Target: a longitudinal speed of sound of 4.570 km/s, within 0.070 km/s, among 8 crystals of space group P-4m2 that contain sulfur. Calculations run one candidate at a time, with PBE in GPAW 26.7.0.

Earlier calculations give the mean nearest-neighbour distance of every candidate:

| candidate | mean nearest-neighbour distance (Å) |
|---|---|
| Zn2SO | 2.12 |
| Zn2SeS | 2.40 |
| CdHgS2 | 2.57 |
| CdZnS2 | 2.42 |
| Mg2SeS | 2.51 |
| Cd2TeS | 2.66 |
| NaLi2AgS2 | 2.64 |
| Cd2SeS | 2.60 |

Earlier results for crystals of space group P-4m2 that contain sulfur show that those with a larger mean nearest-neighbour distance mostly have a lower longitudinal speed of sound. This guides the choice.

Starting with Cd2TeS: 3.492 km/s.

That is below the target, so the next candidate should have a smaller mean nearest-neighbour distance: Zn2SeS, whose mean nearest-neighbour distance is 2.40 Å. It gives 4.740 km/s.

The last two results give a linear estimate of about 2.44 Å for the mean nearest-neighbour distance. Among the remaining crystals CdZnS2 is closest, at 2.42 Å. It gives 4.613 km/s.

The search ends here, with this crystal as the answer.